Question: at which biaxial strain in the (0001) plane does the volume per atom of Al3In4As4P3 (R3m) reach 24.745 Å³, within 0.030 Å³? I answer it with GFN1-xTB calculations in tblite 0.8.0. I can only run the calculations at -1, -0.5, 0, +0.5 and +1 %.

First run at −1 %: 24.171 Å³.

Stretching a crystal usually gives it more volume. With the current value too low, that points me to 0 %, and the run there gives 24.445 Å³.

A straight line through the last two runs reaches the target at about +1.09 %. The nearest available setting is +1 %, which gives 24.728 Å³.

The result matches the target of 24.745 Å³ closely enough, so I end the search.